At what biaxial strain in the (0001) plane does VPt4Ge (P-6m2) reach a mean nearest-neighbour distance of 2.5809 Å, to within 0.0030 Å? Calculations with PBEsol in Quantum ESPRESSO can settle this. Only the following settings are available for the runs: -2.4, -1.2, 0, +1.2 and +2.4 %.

The first run, at 0 %, gives 2.5510 Å. At this point the result is too low. The physics helps here: stretching a crystal usually moves its atoms apart. So +2.4 % is the sensible next step, and it returns 2.5788 Å. The result is within the tolerance around the target, which ends the search after two runs.